The question was at which share of Cl replaced by Br the density of NaCl (rock salt) reached 3.3 g/cm³, within 0.1 g/cm³. We answered it with rSCAN calculations in GPAW. Runs were possible only at 0, 25, 50, 75 and 100 %.

At 0 %, the first run gave 2.2 g/cm³.

The first run sat at the edge of the available settings, and its value came out too low. That left one side to search. 25 % came next and gave 2.5 g/cm³.

Fitting a straight line to the last two points gave about 92 %. At 100 %, the nearest available setting, the value was 3.3 g/cm³.

That met the tolerance. The search was over after three runs.